# Adjusting strain along [0001] under uniaxial stress to reach a specified static permittivity in MgZnO2 (R-3m)

Target: a static permittivity of 20.01 (tolerance 0.10) for MgZnO2 (R-3m), to be reached by adjusting the strain along [0001] under uniaxial stress. Method PBE, code VASP. Only the settings -1.2, 0, +1.2 and +2.4 % are available for runs.

Run 1, at 0 %: 18.20.

Too low. To find the direction, a second run follows at +1.2 %, giving 19.01.

The last two results, joined by a straight line, reach the target at about +2.7 %. At +2.4 %, the nearest available setting, the result is 19.96.

That meets the target of 20.01. Search complete.